Which of 15 crystals of two elements has a Young's modulus of 87.7 GPa, within 10.0 GPa? The Young's modulus is calculated with vdW-DF-cx in SIESTA, one candidate at a time. Earlier calculations give the mean nearest-neighbour distance of each candidate. The table lists these values.

| candidate | mean nearest-neighbour distance (Å) |
|---|---|
| MnCo (CsCl type) | 2.4437 |
| PtSe2 (CdI2 type) | 2.5462 |
| CdTe (rock salt) | 3.0221 |
| ScGa3 (Cu3Au type) | 2.8890 |
| MgSe (wurtzite) | 2.5981 |
| YI (P-3m1) | 3.1007 |
| GeS2 (Pa-3) | 2.4772 |
| ZrO2 (fluorite) | 2.2026 |
| MgI2 (CdI2 type) | 2.9449 |
| CuIr (WC type) | 2.6441 |
| GeTe (R3m) | 2.8724 |
| Si3Sn (P-4m2) | 2.4563 |
| Fe3Pt (Cu3Au type) | 2.6008 |
| HfTe2 (CdI2 type) | 2.8828 |
| HfSe2 (CdI2 type) | 2.6669 |

The choice follows a trend seen in earlier results for crystals of two elements. Those with a larger mean nearest-neighbour distance mostly have a lower Young's modulus.

The first candidate is ZrO2. Its Young's modulus comes out at 293.3 GPa.

This lies above the target. We therefore try GeTe, whose mean nearest-neighbour distance is larger, at 2.8724 Å. Its result is 92.3 GPa.

The crystal matches the target within the tolerance. The search ends.